## Ge2SiN4 (I-42d): setting the minimum direct gap by biaxial strain in the (001) plane

The aim is to find the biaxial strain in the (001) plane at which the minimum direct gap of Ge2SiN4 (I-42d) reaches 2.36 eV, to within 0.03 eV. Calculations with PBE in VASP are used for this. No settings other than -2, -1, 0, +1 and +2 % are available for calculation.

The first run, at 0 %, gives 2.25 eV. The result falls short of the target. To find the direction, a second run is made at +2 %, which gives 1.94 eV. A linear estimate from the last two runs puts the target near −0.7 %. The closest setting available, −1 %, gives 2.38 eV. The result is close enough to the target, and no further runs are needed.